**Share of Zr replaced by Ti as a means of setting the volume per atom of ZrHfCN (P3m1)**

The question addressed here is what share of Zr replaced by Ti gives ZrHfCN (P3m1) a volume per atom of 12.012 Å³, allowing a deviation of 0.060 Å³. It is answered by calculations with PBEsol in VASP 6.6.1. Calculations are available only at 0, 33.3, 66.7 and 100 %.

The search begins at 66.7 %, where the result is 11.230 Å³. This is below the target. Since a single run does not show which direction to take, a second run is made at 0 %, giving 12.052 Å³. This value meets the target within the tolerance, and the search is therefore complete. An interpolation between the runs places the exact target of 12.012 Å³ near 3.2 %.